Among 13 crystals that contain antimony, a crystal with a Young's modulus of 81.4 GPa, within 2.0 GPa, is sought. The candidates are calculated individually with PET-MAD-S 1.6+D3(BJ) in UPET 0.3.1.

Values of the volume per atom, known from earlier calculations, are listed for all candidates below.

```
candidate	structure	volume per atom (Å³)
SbAsTeSe2	P2/m	26.6
GaSb	zinc blende	28.4
Cd2SbPS6	Cm	23.1
BiSb3Te4Se2	Pm	31.4
Al5SbAs3P	R3m	23.3
AlGa3Sb3As	R3m	26.9
Bi5SbTe6	P3m1	34.3
BiSb3Te6	Pm	33.4
BiSbN2F2	C2/c	14.5
Al2In2SbP3	Amm2	24.7
ScSb3Te4Se2	Pm	30.4
RuSb2	Pnnm	21.2
Al3Ga3Sb3AsP2	P31m	24.6
```

Among crystals that contain antimony, a larger volume per atom has in earlier results mostly gone together with a lower Young's modulus. The search makes use of this tendency.

Bi5SbTe6 is calculated first. Its Young's modulus is 40.6 GPa. The value lies below the target. Moving to a smaller volume per atom, the next choice is GaSb (volume per atom: 28.4 Å³), with the result 73.0 GPa. A linear estimate places the target at a volume per atom of about 26.9 Å³. The closest remaining choice, AlGa3Sb3As with 26.9 Å³, returns 82.1 GPa. Since the value is sufficiently close to the target of 81.4 GPa, this is the crystal that was being looked for. The search required three runs.